At which strain along [010] under uniaxial stress does the minimum direct gap of SrHf2PbO6 (Amm2) reach 4.663 eV, within 0.005 eV? We answer this with HSE06@PBE calculations in GPAW. These calculations start from structures relaxed with PBEsol. Calculations are available only at -2.4, -1.6, -0.8 and 0 %.

The first run, at -2.4 %, gives 4.651 eV.
The first run used a setting at one end of the available range and gave a value below the target, so only settings on one side remain. The next run, at -1.6 %, gives 4.666 eV.
No further adjustment is required, as this result meets the tolerance.
Between the runs, the exact value of 4.663 eV corresponds to about -1.760 %.